The strain along [0001] under uniaxial stress at which the mean nearest-neighbour distance of CaMo6S8 (R-3) equals 2.5237 Å, to within 0.0010 Å, is found by calculations in tblite with GFN1-xTB. Runs can be carried out at -1.6, -0.8, 0, +0.8 and +1.6 % and at no other setting.

First run: 0 %, result 2.5298 Å. The current result is too high. It is known that stretching a crystal usually moves its atoms apart. The search therefore moves to -0.8 %, which yields 2.5240 Å. This meets the target: at -0.8 %, the value is 2.5240 Å. The search took two runs.